This work finds, by EAM calculations with LAMMPS, the biaxial strain in the (111) plane for which the density of Ru (fcc) equals 11.583 g/cm³ to within 0.020 g/cm³. Within this study, simulations are restricted to -1, -0.5, 0, +0.5 and +1 %.

A first calculation at 0 % returns 11.726 g/cm³.

At this stage the result is too high. It is known that stretching a crystal usually lowers its density. The search therefore moves to +0.5 %, which yields 11.648 g/cm³.

Next comes +1 %, the setting closest to the linear estimate of about +0.92 %. It gives 11.578 g/cm³.

This value is within the tolerance, and the search stops here after three runs.